This search covers 13 crystals that contain phosphorus and looks for an elastic constant C11 of 168.45 GPa within 3.00 GPa, using WC as implemented in SIESTA 5.4.2 for one candidate after another. Earlier calculations give the volume per atom for each candidate, as listed below.

| candidate | structure | volume per atom (Å³) |
|---|---|---|
| In3SbP2 | I-4m2 | 28.7 |
| Ga3CuP2Se2 | P-4m2 | 21.3 |
| SrCaPI | P4/mmm | 30.2 |
| InP | zinc blende | 25.9 |
| Ga4Sb3P | P-43m | 26.8 |
| Ga4As3P | P-43m | 22.6 |
| In2AsP | P3m1 | 27.1 |
| Ga2AsP | P3m1 | 21.8 |
| SrCaPCl | P4/mmm | 26.4 |
| AlP | zinc blende | 20.8 |
| AlInSbP | P-4m2 | 27.4 |
| SrCaPBr | P4/mmm | 27.7 |
| CaGaCuP2 | I-4m2 | 17.8 |

For crystals that contain phosphorus, earlier results show an elastic constant C11 that is mostly lower where the volume per atom is larger. We let this guide which candidate to try.

For In3SbP2, the first candidate, the elastic constant C11 is 97.98 GPa.

That is too low, so next we take a crystal with a smaller volume per atom: AlP, whose volume per atom is 20.8 Å³. It gives 125.25 GPa.

Since we fell short, we look for a smaller volume per atom. CaGaCuP2, at 17.8 Å³, gives 170.40 GPa.

This is close enough to the target of 168.45 GPa, and the search ends with this crystal after three runs.